Which of 10 crystals of space group R3m that contain selenium has a density of states near the Fermi level of 0.17 states/eV per atom, within 0.03 states/eV per atom? The density of states near the Fermi level is calculated with PBE in VASP 6.6.1, one candidate at a time.

Earlier calculations give the following mean nearest-neighbour distance for each of the candidates.

| candidate | mean nearest-neighbour distance (Å) |
|---|---|
| InAuSeS | 2.749 |
| CuSbSe2 | 2.534 |
| AuBiSeS | 2.798 |
| FeAuSe2 | 2.424 |
| AlAuSeS | 2.591 |
| Cu3SbSe4 | 2.438 |
| CuSnTeSe | 2.785 |
| CdSnTeSe | 2.986 |
| FeAgSeO | 2.338 |
| GaAuSeS | 2.642 |

Since earlier results for crystals of space group R3m that contain selenium show that those with a larger mean nearest-neighbour distance mostly have a lower density of states near the Fermi level, the mean nearest-neighbour distance of each candidate offered a guide to where its density of states near the Fermi level would lie.

The search starts with FeAgSeO, which gives a density of states near the Fermi level of 0.92 states/eV per atom.

This is too high, so a crystal with a larger mean nearest-neighbour distance is next: AuBiSeS, whose mean nearest-neighbour distance is 2.798 Å. It gives 0.16 states/eV per atom.

The search ends here, as this crystal is the one that was looked for.